We looked for the uniaxial strain along z at which Lu (hcp) has a volume per atom of 27.88 Å³, to within 0.03 Å³, using PBEsol in the unnamed plane-wave code. Runs were only possible at -3, -2.5, -2, -1.5, -1, -0.5, 0, +0.5, +1, +1.5, +2, +2.5 and +3 %.

A first run was made at 0 % and gave 27.55 Å³.

Because stretching a crystal usually gives it more volume and the last result was too low, the next setting followed directly: +2 %. Its run gave 28.10 Å³.

Drawing a straight line through the last two results put the target near +1.20 %. The closest setting we could use was +1 %. It gave 27.83 Å³.

With the target between the runs at +1 % and +2 %, we chose +1.5 % from the range between them. The result was 27.96 Å³.

The search ended without a match. The target of 27.88 Å³ lay between the results for +1 % and +1.5 %, which are adjacent settings, yet both missed the tolerance. +1 % came closest at 27.83 Å³. Linear interpolation put the target at about +1.19 %.